### Screening of crystals that contain gallium for a target effective hole mass

The effective hole mass of 14 crystals that contain gallium is computed candidate by candidate at the LDA level in CP2K 2026.2 until a value of 0.646 mₑ within 0.100 mₑ is obtained. Values of the band gap from earlier calculations are given below for all candidates.

```
candidate	structure	band gap (eV)
AlGaInP3	P3m1	1.02
AlGaO3	C2/m	3.46
Al2Ga2GeSb2Te	C2	0.65
AlGaS3	R3c	1.59
AlGa2InAs4	Pm	0.48
Ga4AsP3	R3m	1.18
Ga2B2AsN3	Pmm2	1.09
Al5GaN6	P3m1	3.68
GaP	wurtzite	1.26
LaAlGa2O6	R3	3.07
AlGa3P4	R3m	1.43
AlGa2InSb4	Pm	0.30
ScGaInN3	P2_1	2.18
ScGaO3	C2/m	3.99
```

For crystals that contain gallium, it is known from earlier results that the effective hole mass is mostly larger where the band gap is larger. This relation is applied when candidates are chosen. For Al2Ga2GeSb2Te, chosen as the starting candidate, the effective hole mass is found to be 0.198 mₑ. A larger band gap is sought next because the value is too low, and AlGaInP3, with a band gap of 1.02 eV, gives 0.238 mₑ. The value falls short of the target, so a candidate with a larger band gap is chosen. For AlGa3P4 (1.43 eV), 0.226 mₑ is obtained. For AlGa3P4, the deviation from the target increases rather than decreases, which shows that the band gap is not all that matters. The search proceeds. As the result is too low, AlGaS3 is calculated next, its band gap of 1.59 eV being larger. It yields 0.583 mₑ. The target of 0.646 mₑ is thus met by this crystal, and no further candidates were examined.